**Search over pressure for a target effective hole mass of W3MoSe8 (P-6m2)**

For W3MoSe8 (P-6m2), the pressure was sought at which the effective hole mass equalled 0.71 mₑ to within 0.02 mₑ. The effective hole mass was calculated with GFN1-xTB using tblite. The calculations were restricted to 0, 2, 4 and 8 GPa, and no other settings were available.

At 0 GPa, the initial calculation yielded 0.80 mₑ.
Because the opening run sat at an extreme of the range and its result exceeded the target, the search continued from the one side left open. Setting 2 GPa was tried next and yielded 0.70 mₑ.
With 0.70 mₑ at 2 GPa, the target of 0.71 mₑ was met. In total, two runs were made.
From interpolation between the results, the value of 0.71 mₑ itself would be obtained at roughly 1.80 GPa.